The task is to find, among 11 crystals that contain gallium, one whose band gap is 3.1 eV within 0.1 eV. Calculations use r2SCAN in GPAW 26.7.0, one crystal at a time. All crystal structures had first been relaxed with PBE. The candidates and their known mean atomic masses:

```
candidate	mean atomic mass (u)
GaBAs2 (P3m1)	57.6
GaN (zinc blende)	41.9
AlGa2As2P (P3m1)	57.9
Ga3As2P (Imm2)	65.0
GaIn2Sb2P (P3m1)	95.6
Y2AlGaN4 (Pmm2)	41.3
AlGa2N3 (Imm2)	34.7
GaAuGeTe2Se2 (C2)	107.5
AlGa3O6 (Cm)	33.2
Ga4SbAsP2 (P-42m)	67.2
LiGaSe2 (I-42d)	58.7
```

Earlier results show a pattern for crystals that contain gallium. Those with a higher mean atomic mass mostly have a smaller band gap, which guides the next pick. The search starts with GaIn2Sb2P, which gives 0.0 eV. The result falls short, so the search moves to a lower mean atomic mass: AlGa3O6 (33.2 u) yields 3.1 eV. This crystal is the one looked for, found after two runs.